**Finding the strain along [010] under uniaxial stress that gives ZrPtSi2 (Pmc2_1) a chosen uniaxial stress**

Problem: find the strain along [010] under uniaxial stress for which the calculated uniaxial stress of ZrPtSi2 (Pmc2_1) lies within 0.400 GPa of −3.781 GPa. Method: PET-OMAD-S, in UPET. Only the following settings are available for runs: -2, -1, +1 and +2 %.

The first run, at +2 %, gives 3.665 GPa.

At this stage the value is too high. Physics helps with the next step: more stretching needs more tensile stress. We therefore choose +1 %, which gives 1.856 GPa.

A straight line through the last two runs reaches the target at about −2.1 %. The nearest available setting is −2 %, which gives −3.698 GPa.

We have reached the target of −3.781 GPa within the tolerance, which ends the search.